Exercise: which of 12 crystals of space group C2/m has a formation energy of −1.18 eV/atom, within 0.09 eV/atom? The formation energy is calculated one candidate at a time with r2SCAN in VASP. Values of mean nearest-neighbour distance for the candidates, known from earlier calculations, are given in the table.

| candidate | mean nearest-neighbour distance (Å) |
|---|---|
| Ni2Pt2W | 2.5948 |
| Sc3InN4 | 2.2228 |
| KTlPb2I6 | 3.2878 |
| Ba2LaSbO6 | 2.1864 |
| CsRbCu2S4 | 2.5062 |
| La2Sc8AlInN12 | 2.1812 |
| HfSiGe2O8 | 1.8438 |
| ZrHfW2S8 | 2.4510 |
| Cd5HgTe6 | 2.8605 |
| VGaO4 | 1.7800 |
| Al3WMo2O12 | 1.8823 |
| YGa3Cu4O8 | 1.8955 |

In earlier results for crystals of space group C2/m, crystals with a larger mean nearest-neighbour distance mostly have a higher formation energy. This rule, which applies to crystals of space group C2/m, directs the search.

1. Start with VGaO4. The result is −2.34 eV/atom.
2. The result is below target, so a larger mean nearest-neighbour distance is called for. ZrHfW2S8 has 2.4510 Å and comes out at −1.12 eV/atom.

Since this agrees with the target −1.18 eV/atom, the crystal sought has been found.